This search looked for the biaxial strain in the (001) plane that brought the mean nearest-neighbour distance of MnAl (CsCl type) to 2.4914 Å, within 0.0005 Å, using LDA calculations in CP2K 2026.2. Only 0, +0.8, +1.6 and +2.4 % were available as settings for the runs.

At 0 %, the first result was 2.4875 Å. The last value was too low. The next setting, +1.6 %, was taken from the side indicated by the fact that stretching a crystal usually moves its atoms apart, and the run gave 2.4914 Å. This met the target within the tolerance. In all, two runs were made.